Runs with PET-OMat-S in UPET determine at which strain along [110] under uniaxial stress the volume per atom of Mg2ZnCdO4 (P-4m2) comes to 13.334 Å³, within 0.005 Å³. Runs are possible only at the following settings: -2, -1, 0, +1 and +2 %.

A first run at 0 % yields 13.354 Å³. The value so far is too high. Since stretching a crystal usually gives it more volume, the next run uses −1 %, which gives 13.331 Å³.

That is close enough to the target, so the search stops here. Interpolation between the runs puts exactly 13.334 Å³ at about −0.87 %.